The task is to find the biaxial strain in the (010) plane at which ZrHfTi2Se8 (C222) has a density of 5.716 g/cm³, to within 0.008 g/cm³. Calculations with GFN1-xTB, run in tblite, are used for this. The admissible settings are -2.25, -1.5, -0.75 and 0 %, and no values between them are computed.

Starting at -2.25 %, the calculation gives 5.650 g/cm³. An extreme setting was used first, and the value it produced is below the target. Because no setting lies further out, the search proceeds inward to -0.75 %, which gives 5.739 g/cm³.

Since the target falls between the values at -2.25 % and -0.75 %, the next run is at -1.5 %. It gives 5.699 g/cm³. Neither -1.5 % nor -0.75 % gives a result within the tolerance, although these neighbouring settings bracket the target of 5.716 g/cm³. Of the two, -1.5 % is closer, with 5.699 g/cm³. Interpolating linearly between them gives about -1.18 % for the target.